### Screening of crystals that contain aluminium by effective hole mass

Which of 13 crystals that contain aluminium has an effective hole mass of 0.57 mₑ, within 0.05 mₑ? Candidates were calculated one at a time with PBEsol in VASP. Values of the band gap from earlier calculations are given below for all candidates.

```
candidate     structure  band gap (eV)
TaNbAl2O8            P2          3.307
LuScAl2O6          Imm2          3.800
YAlN2          I4_1/amd          1.037
AlIn4As2P3          R3m          0.348
YAlB2N4            P3m1          0.967
MgAl2Se2S2       I4_1md          1.726
Al7AsP6             R3m          1.138
Al2GaBP2N2           Pm          0.769
LaAlSe3            R-3c          0.633
NaAl2Ag3B2S8         C2          2.118
Al5Ga2As7            C2          1.357
Al2Ga3InP6        P-4m2          1.290
Ba3Al2SnO8           Cm          1.925
```

The choice was guided by earlier results for crystals that contain aluminium, in which a larger band gap mostly went with a larger effective hole mass.

AlIn4As2P3 came first and gave an effective hole mass of 0.09 mₑ. Since the value fell short of the target, Al7AsP6, with its larger band gap of 1.138 eV, was taken next, giving 0.40 mₑ. A straight line through the last two results put the target at a band gap of about 1.571 eV. Of the candidates left, MgAl2Se2S2 came nearest, at 1.726 eV, and gave 0.47 mₑ. Being too low, the result pointed to a larger band gap. Ba3Al2SnO8 (1.925 eV) was calculated next and gave 1.90 mₑ. Across four runs, the best result was 0.47 mₑ, obtained for MgAl2Se2S2. The results and the rule guiding the search indicated that the wanted crystal should have a band gap between 1.726 eV and 1.925 eV. Since no untried candidate lay in that range, the search was ended there.